## Search among crystals that contain antimony for a target elastic constant C11

We have been working through 10 crystals that contain antimony to find one with an elastic constant C11 of 103.9 GPa, within 2.0 GPa, by calculating the elastic constant C11 of each candidate in turn with r2SCAN+D3(BJ) in VASP. As a starting point, the volume per atom of each candidate, obtained in earlier calculations, is given in the table below.

| candidate | volume per atom (Å³) |
|---|---|
| AlSb (Pa-3) | 26.59 |
| Ga2SbAs (P-4m2) | 25.37 |
| BiSb7 (R3m) | 31.41 |
| InAlSb2 (P3m1) | 31.76 |
| Al3GaSb2P2 (P-4m2) | 24.17 |
| InSb (zinc blende) | 34.67 |
| GaSb (wurtzite) | 28.36 |
| SnSb (rock salt) | 28.31 |
| AuSb2 (fluorite) | 26.12 |
| GaSb (zinc blende) | 28.37 |

Earlier results for crystals that contain antimony show that those with a larger volume per atom mostly have a lower elastic constant C11, and this was used to guide the choice of candidates.

1. For Al3GaSb2P2, the first candidate, the elastic constant C11 turned out to be 137.7 GPa.
2. That was higher than wanted, so the search continued with GaSb (zinc blende), which has a larger volume per atom at 28.37 Å³. Its result was 85.6 GPa.
3. The last two results, joined by a straight line, suggest a volume per atom of about 26.89 Å³. The nearest remaining candidate is AlSb (26.59 Å³), for which we found 104.7 GPa.

The search therefore stopped with this crystal as the one being looked for.